The question was which pressure gave GeO2 (rutile) a mean nearest-neighbour distance of 1.886 Å, within 0.002 Å. It was answered with calculations using PET-OMat-S in UPET. Calculations could be carried out only at 0, 5, 10 and 15 GPa.

The search began at 0 GPa, which gave 1.899 Å. At this point the result was too high. It is known that pressure usually brings the atoms closer together. The search therefore moved to 5 GPa, which gave 1.891 Å. Following a straight line through the last two points, the target was expected at about 8.1 GPa. The next run, at 10 GPa, gave 1.883 Å. The target of 1.886 Å fell between the results of 5 GPa and 10 GPa, two neighbouring settings, and neither result was within the tolerance. The search therefore ended without a match. Of the two, 10 GPa came closest, with 1.883 Å. Interpolating linearly between the two results gave an estimate of about 8.1 GPa for the target.